Which of the crystals that contain gallium reaches the wanted minimum direct gap

Which of 9 crystals that contain gallium reaches a minimum direct gap of 2.23 eV, within 0.20 eV? To answer this, the minimum direct gap is computed with PBE0 in the unnamed plane-wave code for one candidate at a time. These calculations start from structures relaxed in a preceding step with r2SCAN.

Already known for every candidate, the mean atomic mass is given in the following table.

| candidate | structure | mean atomic mass (u) |
|---|---|---|
| Sc3GaN4 | P4/mmm | 32.6 |
| NbGa2SbO8 | Cm | 40.2 |
| GaInN2 | P3m1 | 53.1 |
| GaAlN2 | P-4m2 | 31.2 |
| Mg3AlGaO6 | R3m | 24.1 |
| GaInAs2 | P3m1 | 83.6 |
| Ga2In3As5 | Imm2 | 85.9 |
| YSc2Ga2N5 | Imm2 | 38.8 |
| GaInP2 | P3m1 | 61.6 |

In earlier results for crystals that contain gallium, crystals whose mean atomic mass is higher mostly have a minimum direct gap that is smaller, which serves as a guide for the selection.

Beginning with GaAlN2, the workflow obtains a minimum direct gap of 4.78 eV. Since the result lies above the target, a crystal with a higher mean atomic mass is taken next: GaInN2, at 53.1 u, which gives 2.09 eV. With this value the crystal meets the requirement, and no further candidates need to be calculated.